# A screen of crystals that contain indium for a given minimum direct gap

The task is to find a crystal with a minimum direct gap of 0.49 eV, within 0.05 eV. There are 10 crystals that contain indium to choose from. We calculate them one by one with SCAN in GPAW. Before these calculations, all structures had been relaxed with PBEsol. The table gives the known mean atomic mass of each candidate.

| candidate | structure | mean atomic mass (u) |
|---|---|---|
| LiInS2 | P3m1 | 46 |
| GaInCu2O4 | P2/m | 47 |
| NbInC2 | P6_3mc | 58 |
| GaIn2N3 | P3m1 | 57 |
| LiInTe2 | P3m1 | 94 |
| Al2GaInAs3P | Amm2 | 62 |
| Ga2InAs3 | I-4m2 | 80 |
| LiInSe2 | P3m1 | 70 |
| ScInAg2O4 | P-3m1 | 55 |
| Al3Ga3In2N8 | Pm | 39 |

We choose the next candidate with a rule from earlier results. For crystals that contain indium, the minimum direct gap is mostly smaller when the mean atomic mass is higher.

The first candidate is Ga2InAs3. Its minimum direct gap comes out as 0.33 eV. This is too low. So we pick a crystal with a lower mean atomic mass: Al2GaInAs3P, with 62 u. It gives 0.85 eV. A linear estimate through the two most recent results gives a mean atomic mass of about 74 u. Of the candidates still available, LiInSe2 lies nearest at 70 u, and its result is 0.57 eV. This search finds no crystal. The results so far suggest a mean atomic mass between 70 u and 80 u. The rule of the search suggests the same. But no candidate left to try lies in that range. Of all results, LiInSe2 came closest, at 0.57 eV.